The question addressed here is which pressure gives ScInW2O8 (P-3m1) a volume per atom of 18.031 Å³, with a tolerance of 0.100 Å³. The answer is obtained from r2SCAN calculations in the unnamed code. The set of admissible settings is restricted to 0, 2, 4, 6 and 8 GPa.

At 4 GPa, the starting point, the calculation returns 16.501 Å³. At this stage the result is too low. It is known that pressure lowers the volume per atom. The search therefore moves to 0 GPa, where the calculated value is 17.989 Å³. The result matches the target within the tolerance, and the workflow stops after two runs.